## Finding the pressure that sets the density of SrCaTi2O6 (P4/mmm)

The density of SrCaTi2O6 (P4/mmm) should come to 4.601 g/cm³, give or take 0.007 g/cm³. We vary the pressure and compute the density with rigid-ion Morse in LAMMPS 22 Jul 2025. We can only run the calculations at 0, 1.5, 3 and 6 GPa.

We start at 0 GPa. The result is 4.521 g/cm³.

Because pressure raises the density, a result that is too low calls for a move toward 3 GPa. That run gives 4.597 g/cm³. That matches 4.601 g/cm³ within the tolerance, and the search is done.